Which share of Sn replaced by Pb brings the lattice parameter a of CsSnI3 (P4/mbm) to 8.758 Å, within 0.004 Å? Calculations with PBE, carried out in Quantum ESPRESSO, settle this. The settings open to calculation are 0, 25, 50, 75 and 100 %.

The search starts at 50 %, where the value is 8.789 Å. The first result is too high. A second run at 0 % is needed to see the trend, and it gives 8.748 Å. The runs at 0 % and 50 % lie on either side of the target. We therefore calculate at 25 %, obtaining 8.770 Å. Between the neighbouring settings 0 % and 25 %, the result passes the target of 8.758 Å. Neither setting comes within the tolerance. The closest value belongs to 0 % and is 8.748 Å. An estimate by straight-line interpolation gives about 11 % for the target.